The density of TiMoSe4 (P-6m2) as a function of strain along [0001] under uniaxial stress

At which strain along [0001] under uniaxial stress does TiMoSe4 (P-6m2) reach a density of 6.233 g/cm³, within 0.008 g/cm³? We answer this with LDA calculations in CP2K 2026.2. The available settings are -1, 0, +1 and +2 %, and runs are limited to these.

First, at +1 %: 6.281 g/cm³. It is known that stretching a crystal usually lowers its density. As the current value is too high, the search moves to +2 % and obtains 6.228 g/cm³. That is close enough to the target of 6.233 g/cm³, and the search stops here. An interpolation between runs gives about +1.91 % for exactly 6.233 g/cm³.